# Finding a minimum optical phonon frequency match among crystals that contain nickel

This search looks for a crystal among 10 crystals that contain nickel whose minimum optical phonon frequency comes to 104.4 cm⁻¹, to within 6.0 cm⁻¹. Each is calculated in turn with PET-MAD-S 1.6 in UPET 0.3.1.

Candidates with their known mean atomic mass:

```
candidate    structure  mean atomic mass (u)
TaNi2           I4/mmm                 99.45
AlNiCu2          F-43m                 53.19
SrNi2As2        I4/mmm                 70.97
Ni2SO           P4/mmm                 41.36
TiNi            P2_1/m                 53.28
NiB               Cmcm                 34.75
CaNi2P2         I4/mmm                 43.88
Al2Ni        CdI2 type                 37.55
CoNiSi4         P4/mmm                 38.33
ZrNi2      cubic Laves                 69.54
```

For crystals that contain nickel, a higher mean atomic mass has mostly gone with a lower minimum optical phonon frequency in earlier results. That trend steers the selection.

Run 1, AlNiCu2: 174.4 cm⁻¹.

This is too high, so a crystal with a higher mean atomic mass comes next: SrNi2As2, whose mean atomic mass is 70.97 u. It gives 10.6 cm⁻¹.

Linear estimate: mean atomic mass near 60.79 u. TiNi, at 53.28 u, is nearest among those left and gives 149.4 cm⁻¹.

Result too high. Next candidate ZrNi2, mean atomic mass 69.54 u, higher than before. Result 100.5 cm⁻¹.

That matches the target of 104.4 cm⁻¹, so this crystal is the answer. Search closed after four runs.